The lattice parameter c of Mg3PbS4 (R3m) depends on the pressure. We look for the pressure that gives 42.496 Å, within 0.040 Å. For this we run MACE-MPA-0 calculations in MACE. The calculations can be done only at 0, 1, 2, 3 and 4 GPa.

At 4 GPa, the first run gives 42.137 Å.

The last result was too low. The next step follows from the fact that pressure usually shortens the lattice parameters. We therefore try 3 GPa. The run gives 42.305 Å.

A linear estimate from the last two runs points to about 1.9 GPa. We take the nearest setting, 2 GPa. The result is 42.495 Å.

The tolerance is met. The search took three runs in total.